**Searching crystals that contain germanium for a given band gap**

The task is to find, among 9 crystals that contain germanium, one whose band gap is 4.1 eV to within 0.2 eV. Each candidate is calculated separately with G0W0@PBE in VASP. The crystal structures were relaxed beforehand with PBE. We already know the mean atomic mass of each candidate. The values are these:

| candidate | mean atomic mass (u) |
|---|---|
| SiGeO4 (P6_3) | 27 |
| ZrHf2GeO8 (Pmm2) | 54 |
| ZrHfGe2O6 (P4/mmm) | 51 |
| GeO2 (I4_1/amd) | 35 |
| SiGeO4 (I-4m2) | 27 |
| TiGeO4 (F-43m) | 31 |
| Si2Ge (C2/m) | 43 |
| Si2Ge3Sn (I-4m2) | 65 |
| MgZnSiGeO6 (R3) | 29 |

In crystals that contain germanium, as earlier results show, the band gap is mostly smaller where the mean atomic mass is higher. This points to which candidate to take. Our first choice is ZrHf2GeO8, and its band gap is 2.1 eV. The result is below the target. We therefore turn to a crystal with a lower mean atomic mass, namely Si2Ge (43 u), and obtain 0.9 eV. With Si2Ge, the value moved away from the target instead of towards it. This shows that the mean atomic mass does not settle the matter alone, and the search continues. Since the value is too low, we choose SiGeO4 (P6_3), whose mean atomic mass is lower, at 27 u. Its result is 7.4 eV. The linear estimate from the last two results is a mean atomic mass of about 35 u. Of the crystals left, GeO2, at 35 u, is nearest, and it gives 4.0 eV. This crystal meets the target of 4.1 eV within the tolerance, so it is the one we wanted.